We looked for the biaxial strain in the (0001) plane that brings the volume per atom of ZrTiN2 (R-3m) to 11.039 Å³ (tolerance 0.020 Å³), calculating with PET-MAD-S 1.6 in UPET 0.3.1. The settings open to us are limited to -0.8, 0, +0.8 and +1.6 %.

Starting at +0.8 %, we obtain 10.938 Å³.

At this stage the value is too low. Given that stretching a crystal usually gives it more volume, the next setting is +1.6 %, at 11.042 Å³. Close enough to 11.039 Å³, so the search is complete.